### Density of SnGeSiC (P3m1) as a function of strain along [0001] under uniaxial stress

The task is to find the strain along [0001] under uniaxial stress at which the density of SnGeSiC (P3m1) reaches 5.11 g/cm³, within 0.01 g/cm³. MACE-MPA-0 calculations in MACE 0.3.16 provide the answer. The available runs cover 0, +1.2, +2.4 and +3.6 % and no settings in between.

The search begins at 0 %, which gives 5.14 g/cm³. The current result is too high, and stretching a crystal usually lowers its density. The search therefore tries +2.4 % next and obtains 5.08 g/cm³.

From the last two runs, a linear estimate gives about +1.2 %. The closest setting is +1.2 %, and it gives 5.11 g/cm³. That result meets the tolerance, and the search ends after three runs.